Finding a crystal with a set formation energy among crystals of space group C222_1 that contain oxygen

Of 8 crystals of space group C222_1 that contain oxygen, we looked for one with a formation energy of -2.41 eV/atom to within 0.04 eV/atom, calculating the formation energy with r2SCAN in VASP for one candidate at a time.

The volume per atom of each candidate was known from earlier calculations:

| candidate | volume per atom (Å³) |
|---|---|
| SnO2 | 22.7 |
| Na2HgSiO4 | 14.4 |
| Na2ZnSiO4 | 12.6 |
| SiGeO4 | 14.3 |
| Na2CdSiO4 | 14.1 |
| SnSiO4 | 16.1 |
| Sc3TaO7 | 11.7 |
| AlPO4 | 14.7 |

Earlier results for crystals of space group C222_1 that contain oxygen showed that those with a larger volume per atom mostly had a higher formation energy, and this guided the choice.

1. The search began with Na2CdSiO4, at -2.24 eV/atom.
2. The result was above the target, so Na2ZnSiO4 came next, at a smaller volume per atom of 12.6 Å³. It gave -2.37 eV/atom.

It met the target of -2.41 eV/atom, so no further crystals were examined.